This experiment determines, with MEAM in LAMMPS, the biaxial strain in the (100) plane at which Cu3Pt (C2/m) has a density within 0.02 g/cm³ of 12.64 g/cm³. No setting other than -2.25, -1.5, -0.75 and 0 % can be used in the runs.

The first run is made at -2.25 % and gives 12.84 g/cm³.

At this stage the result is too high, and stretching a crystal usually lowers its density. Setting -0.75 % is therefore run next. It gives 12.63 g/cm³. This is within the tolerance, and the search ends.